I look among 13 sheets that contain bromine for one with an ionisation energy of 7.617 eV, within 0.070 eV. Each candidate is calculated separately with r2SCAN+D3(BJ) in VASP.

From earlier calculations I already know the band gap of every candidate:

```
candidate,form,band gap (eV)
InBr3,3 layers,3.223
SbBr3,4 layers,2.941
BiBr3,2 layers,3.252
ZrBrN,3 layers,2.227
CdGeBr6,2 layers,1.825
NbS2Br2,single layer,1.909
CdBr2,2 layers,3.720
ZrPbBr6,3 layers,2.969
Cd3Br4Cl2,single layer,4.117
NbSeSBr2,2 layers,1.346
ZnCdBr2Cl2,2 layers,4.001
Nb2SeS3Br4,3 layers,1.496
Bi2BrClO2,2 layers,2.806
```

Earlier results for sheets that contain bromine show that those with a larger band gap mostly have a higher ionisation energy. I use this to choose the next candidate.

1. For Bi2BrClO2, the first candidate, I get an ionisation energy of 7.502 eV.
2. The result is below the target. I therefore choose SbBr3, with a larger band gap of 2.941 eV, and get 6.868 eV.
3. With SbBr3 I am further from the target than before, against the rule of thumb. Band gap is not all that matters here, and I keep searching. I need a higher value, so I go to a crystal with a larger band gap. For ZnCdBr2Cl2, with 4.001 eV, I get 7.547 eV.

With this result I have found the crystal I was looking for.